Picking a crystal with a given cohesive energy from crystals that contain selenium

Goal: among 8 crystals that contain selenium, find one whose cohesive energy is 6.3 eV/atom, allowing 0.1 eV/atom either way. We run LDA in the unnamed plane-wave code for one candidate at a time. Here are the candidates with their known mean atomic mass:

```
candidate,structure,mean atomic mass (u)
TaSe2,P-3m1,113
ZnSe,F-43m,72
SeS,Fm-3m,56
TiSeS,P3m1,53
CdSe,Fm-3m,96
WSe2,P-6m2,114
WSeS,P-3m1,98
MoSeS,P-3m1,69
```

Among crystals that contain selenium, a higher mean atomic mass has mostly gone together with a higher cohesive energy in earlier results, which helps guide the choice here. We start with ZnSe, which gives 3.4 eV/atom. Since that falls short, we go for a higher mean atomic mass. WSe2, with a mean atomic mass of 114 u, gives 6.3 eV/atom. The result falls inside the tolerance, so this crystal is the one we were after.